## Searching crystals that contain tin for a wanted mean nearest-neighbour distance

Which of these 12 crystals that contain tin has a mean nearest-neighbour distance of 2.11 Å, within 0.04 Å? We calculate the mean nearest-neighbour distance for one candidate at a time, using PET-OMat-S in UPET.

The mean atomic mass is already known for every candidate. Here it is:

```
candidate,structure,mean atomic mass (u)
Ca2VSnO6,P4/mmm,34.58
GeSn3Pb4,Cm,157.19
Si3GeSn2N8,C2,36.17
Ni2Cu3Au4Sn3,P3m1,121.00
CuAg4PdSn2,Pm,104.86
Si4Ge5Sn,R3m,59.42
MnNiGeSn,F-43m,76.24
RbNaSn2I6,P4/mmm,110.73
Mo6SnS8,R-3,63.39
ZnSnSb2,I-42d,106.90
GeSnTe2,P4/mmm,111.63
Ba2ZrSnO6,P4/mmm,58.06
```

To choose well, we use what earlier results show for crystals that contain tin, namely that a higher mean atomic mass mostly comes with a larger mean nearest-neighbour distance.

Our first candidate, GeSn3Pb4, gives 2.84 Å.

The value is above the target. We move to a lower mean atomic mass and pick CuAg4PdSn2, with 104.86 u, which gives 2.86 Å.

CuAg4PdSn2 moved us away from the target, which the rule of thumb did not predict. This shows that the mean atomic mass is only part of the story. We continue the search. We are above the target, which points to a lower mean atomic mass. The next candidate is Ca2VSnO6, with a mean atomic mass of 34.58 u, and it gives 2.09 Å.

This crystal meets the target of 2.11 Å, so no more candidates need to be checked. In total the search took three runs.